The task is to find the pressure at which ZnAu2SiS4 (I-42m) has a volume per atom of 19.711 Å³, to within 0.090 Å³. Each run uses r2SCAN in the unnamed code. Runs can only be done at 0, 2, 4 and 6 GPa. Nothing in between is available.

At 6 GPa, the first calculation yields 19.147 Å³. We know that pressure lowers the volume per atom. With the value so far too low, the next setting to try is 4 GPa. It gives 19.532 Å³.

Right direction, but too short a step. The run at 0 GPa, further on, yields 20.441 Å³. The runs at 0 GPa and 4 GPa fall on either side of the target. A run at 2 GPa, between the two, yields 19.957 Å³. Neither 2 GPa nor 4 GPa, adjacent among the available settings, gives a result within the tolerance, although their results enclose 19.711 Å³. The closer of the two is 4 GPa with 19.532 Å³. A linear estimate places the crossing at about 3.2 GPa.